Calculations with MACE-MPA-0 in MACE are used to locate the share of Ge replaced by Si at which the mean nearest-neighbour distance of ZrFe6Ge6 (P6/mmm) reaches 2.4197 Å to within 0.0060 Å. Runs are limited to 0, 16.7, 50, 83.3 and 100 %, and no intermediate settings are available.

The first run, at 100 %, gives 2.3993 Å.

A value that is too low at the outermost setting leaves only one direction for the search. The next run therefore used 83.3 %, and the value obtained was 2.4165 Å.

The result is within the tolerance of the target value, so no further runs are needed.